The goal was to identify which of 8 films with (11-20) faces has an ionisation energy of 6.007 eV to within 0.060 eV. For this purpose, the ionisation energy was calculated with r2SCAN+D3(BJ)-ATM in the unnamed code, one candidate after another. The geometries underlying these results were relaxed with r2SCAN in a preceding step.

The following table gives, for each candidate, the band gap known from earlier calculations.

```json
[
  {"candidate": "AlGa2AsP2(11-20)", "crystal structure": "P3m1", "film": "7.9 Å", "band gap (eV)": 1.5},
  {"candidate": "ZnCdSe2(11-20)", "crystal structure": "P3m1", "film": "10.3 Å", "band gap (eV)": 2.0},
  {"candidate": "GaInS3(11-20)", "crystal structure": "R3c", "film": "9.5 Å", "band gap (eV)": 1.5},
  {"candidate": "LiNbO2(11-20)", "crystal structure": "P6_3/mmc", "film": "4.3 Å", "band gap (eV)": 0.2},
  {"candidate": "TiO2(11-20)", "crystal structure": "P6_222", "film": "6.7 Å", "band gap (eV)": 3.2},
  {"candidate": "AlGa4As5(11-20)", "crystal structure": "R3m", "film": "8.0 Å", "band gap (eV)": 1.3},
  {"candidate": "Cd3Hg2Se2S3(11-20)", "crystal structure": "R3m", "film": "8.6 Å", "band gap (eV)": 1.4},
  {"candidate": "Zn4SeS3(11-20)", "crystal structure": "P3m1", "film": "9.6 Å", "band gap (eV)": 2.9}
]
```

For films with (11-20) faces, a larger band gap has mostly been found alongside a higher ionisation energy in earlier results, which informed the order in which candidates were examined.

1. The first candidate, AlGa2AsP2(11-20), gives an ionisation energy of 5.606 eV.
2. This is below the target, so we turned to a crystal with a larger band gap, namely Zn4SeS3(11-20) (2.9 eV), which gives 6.199 eV.
3. The value exceeds the target, and we therefore selected ZnCdSe2(11-20), whose band gap of 2.0 eV is smaller. Its calculation gives 5.987 eV.

This crystal is therefore the one sought, and the search ended after three runs.